**Locating a wanted effective hole mass among crystals that contain tellurium**

This entry identifies which of 9 crystals that contain tellurium has an effective hole mass of 0.538 mₑ, within 0.060 mₑ. It calculates the effective hole mass for one candidate at a time with r2SCAN in VASP 6.6.1. Earlier calculations provide the minimum direct gap of every candidate. The table shows these values.

| candidate | structure | minimum direct gap (eV) |
|---|---|---|
| MgZn2Te3 | Imm2 | 2.12 |
| Y2Te2Se | P-6m2 | 1.73 |
| Al5Sb3Te3 | Pmm2 | 1.26 |
| K3NaTe2O6 | P-3 | 4.22 |
| Mg2BeCd2HgTe6 | Pm | 1.54 |
| Zn2CdSnTe2Se2 | Cmm2 | 1.45 |
| MgPb2TeSe2 | I4/mmm | 1.39 |
| MgCdHgTe3 | Imm2 | 1.01 |
| Al2TeS2 | I4_1md | 3.27 |

The search relies on a trend from earlier results for crystals that contain tellurium: where the minimum direct gap is larger, the effective hole mass is mostly larger as well.

1. Starting with MgCdHgTe3, the search obtains 0.228 mₑ.
2. That is too low, so the next candidate has a larger minimum direct gap: Zn2CdSnTe2Se2, with a minimum direct gap of 1.45 eV. It gives 0.623 mₑ.
3. A straight line through the last two results puts the target at a minimum direct gap of about 1.36 eV. Among the remaining candidates, MgPb2TeSe2 comes nearest (1.39 eV) and gives 0.270 mₑ.

The search ends without a match. The results so far and the rule that guides the search place the wanted crystal at a minimum direct gap between 1.39 eV and 1.45 eV, but no untried candidate falls in that range. The closest result belongs to Zn2CdSnTe2Se2, at 0.623 mₑ.